Among 10 crystals of space group R-3m, a crystal is sought whose density equals 8.9 g/cm³, within 0.2 g/cm³. Each candidate is calculated in turn with MACE-MPA-0 in MACE. For all candidates, the mean atomic mass is known already, as listed here.

\begin{tabular}{lr}
\hline
candidate & mean atomic mass (u) \\
\hline
Sr2SO & 56 \\
EuZnSe2 & 94 \\
Mg2ZnPt3 & 117 \\
Li4ICl3 & 33 \\
NiCu5 & 63 \\
SrCaO2 & 40 \\
Li2ScTaRh4 & 81 \\
Al6As2C3 & 32 \\
KCrSe2 & 62 \\
Nb5CN4 & 53 \\
\hline
\end{tabular}

For crystals of space group R-3m, earlier results indicate that the density is mostly higher where the mean atomic mass is higher. This trend guides the choice.

The search starts with KCrSe2, whose density is found to be 4.3 g/cm³. The value is below the target. Moving to a higher mean atomic mass, the search turns to EuZnSe2 (94 u), which gives 6.5 g/cm³. Too low a result leads to Mg2ZnPt3, a candidate with a higher mean atomic mass (117 u). The calculation gives 11.5 g/cm³. The search ended without a match. Based on the results gathered and the rule that guided the search, the wanted crystal was expected to have a mean atomic mass between 94 u and 117 u, yet none of the untried candidates fell within that range. The closest result was that of EuZnSe2, at 6.5 g/cm³.